The search covers 14 crystals that contain indium. Target: an effective hole mass of 1.320 mₑ, within 0.050 mₑ. Each candidate is calculated in turn, with PBE in CP2K. These calculations start from structures relaxed with PBEsol.

Earlier calculations supply the minimum direct gap for each candidate. The table below gives them.

```
candidate,structure,minimum direct gap (eV)
Al3Ga3In2N8,Pm,1.15
ScAl2InO6,I-42m,1.80
Sc4InN5,C2/m,1.35
Al2InAsP2,P3m1,1.14
KInS2,I-42d,1.99
Sc3InO6,Cm,3.73
Y2Sc2InN5,R-3m,1.21
Al2InN3,Cmc2_1,2.32
Y2ScInN4,R-3m,1.48
Al4InP5,R3m,2.04
In2SnO5,Pnma,1.07
AlIn2SbP2,Imm2,0.35
AlIn5As2P4,Cm,0.66
Ga3InB2P6,P-4m2,0.42
```

Earlier results cover crystals that contain indium. In these, the effective hole mass is mostly larger where the minimum direct gap is larger. The search uses this as a guide. The first candidate is Y2ScInN4. Its effective hole mass comes out at 0.554 mₑ. This undershoots. The search turns to Al2InN3, whose minimum direct gap is larger at 2.32 eV. The result is 0.575 mₑ. The value lies below the target. A candidate with a larger minimum direct gap is needed. Sc3InO6, at 3.73 eV, gives 3.196 mₑ. The search is complete, with three runs made in total. It did not find the wanted crystal. Its minimum direct gap should be between 2.32 eV and 3.73 eV, judging by the results and the search rule. The untried candidates all lie outside that range. Al2InN3's result of 0.575 mₑ was the closest.